Finding a target effective electron mass among crystals of three elements

I want to find which of 15 crystals of three elements has an effective electron mass of 0.547 mₑ, within 0.040 mₑ. I calculate the effective electron mass for one candidate at a time with SCAN in VASP. From earlier calculations I already have the band gap of each candidate:

<table>
<tr><th>candidate</th><th>band gap (eV)</th></tr>
<tr><td>CsClO3 (R3m)</td><td>5.90</td></tr>
<tr><td>Al4Sb3As (I-42m)</td><td>1.30</td></tr>
<tr><td>KPbBr3 (Pnma)</td><td>3.61</td></tr>
<tr><td>HfSnO3 (P4mm)</td><td>1.65</td></tr>
<tr><td>CaHfO3 (P4mm)</td><td>4.34</td></tr>
<tr><td>Sr2SO5 (C2/m)</td><td>3.41</td></tr>
<tr><td>MgCd2Se3 (Imm2)</td><td>1.63</td></tr>
<tr><td>Al4InP5 (R3m)</td><td>1.40</td></tr>
<tr><td>Sc3BiO6 (R3)</td><td>3.30</td></tr>
<tr><td>RbPbBr3 (cubic perovskite)</td><td>1.89</td></tr>
<tr><td>RbBiSe2 (R-3m)</td><td>1.26</td></tr>
<tr><td>CaMg2S3 (P-3m1)</td><td>3.28</td></tr>
<tr><td>GaBN2 (R3m)</td><td>3.34</td></tr>
<tr><td>NbAu3Se4 (P-43m)</td><td>0.56</td></tr>
<tr><td>AlPS4 (I-4)</td><td>2.81</td></tr>
</table>

From what I have seen before for crystals of three elements, the band gap and the effective electron mass tend to rise together. I pick candidates on that basis.

1. Candidate 1 is KPbBr3. Result: 0.663 mₑ.
2. To bring the value down I chose CaMg2S3, whose band gap of 3.28 eV is smaller. Its result is 0.488 mₑ.
3. Linear estimate: band gap about 3.39 eV. Nearest remaining: Sr2SO5, 3.41 eV. Result: 0.522 mₑ.

Close enough to 0.547 mₑ. This is the one.